**Crystals of space group C2/m: picking a crystal by its volume per atom**

Among 14 crystals of space group C2/m, you look for a volume per atom of 26.6 Å³, with a tolerance of 0.9 Å³. The calculations run one by one in the unnamed code with PBEsol. The table gives the mean atomic mass, already known, for every candidate.

| candidate | mean atomic mass (u) |
|---|---|
| TaNbVO6 | 46.8 |
| Lu2Pb2O7 | 79.7 |
| Mg2CdHg3O6 | 71.6 |
| NbCo4Mo | 70.8 |
| Tl2BiSbTe4 | 156.2 |
| Ni7Pt | 75.7 |
| Ba5SeS4 | 89.4 |
| TaAg5 | 120.0 |
| ScAlGa6N8 | 37.6 |
| Cd4PbTe5 | 129.5 |
| HfZn3AlGa2 | 77.3 |
| TiNb2N3 | 45.9 |
| Sc3AlGa2N6 | 32.1 |
| Sc2GaIn2N5 | 45.9 |

We pick candidates with a simple rule that holds for crystals of space group C2/m: a higher mean atomic mass usually comes with a larger volume per atom.

You start with Sc2GaIn2N5, which gives 11.4 Å³. Since the value falls short of the target, TaAg5 comes next, with a higher mean atomic mass of 120.0 u. It gives 16.7 Å³. Too low, so you choose Tl2BiSbTe4, whose mean atomic mass is higher at 156.2 u. The calculation gives 33.1 Å³. The last two points suggest, on a straight line, a mean atomic mass of roughly 141.9 u. Among the remaining crystals Cd4PbTe5 is closest, at 129.5 u. Its result is 28.1 Å³. None of the untried candidates has a mean atomic mass between 120.0 u and 129.5 u, the range that the results and the search rule point to. The search therefore ends without a match after four runs. The closest value comes from Cd4PbTe5: 28.1 Å³.